The aim is to find which of 12 crystals of space group P-6m2 has a Young's modulus of 97 GPa, to within 20 GPa. The Young's modulus is calculated for one candidate at a time with PET-OMat-S in UPET 0.3.1.

Each candidate's volume per atom is already known from earlier work and is given in the table below.

```
candidate   volume per atom (Å³)
HfAlC2                      13.4
NdFeAgSi3                   16.6
Mn4SbAs3                    17.2
Na2LiCuTe2                  24.7
Mn2Fe9Co                    10.2
Ti5C2N3                     10.2
Ta3WN4                      10.8
V3Mn3SnPb                   14.8
Cr3Fe3Ge2                   12.1
WMo2C3                      10.5
RuMo3Si4                    14.5
NiCu6Pt                     12.3
```

Among crystals of space group P-6m2, a larger volume per atom has mostly gone with a lower Young's modulus in earlier results. The search uses this to pick the next candidate.

The search starts with Ta3WN4, which gives 509 GPa.

Since this lies above the target, the next candidate is Mn4SbAs3, with a larger volume per atom of 17.2 Å³. It gives 86 GPa.

With this result the crystal sought has been found, and the search ends.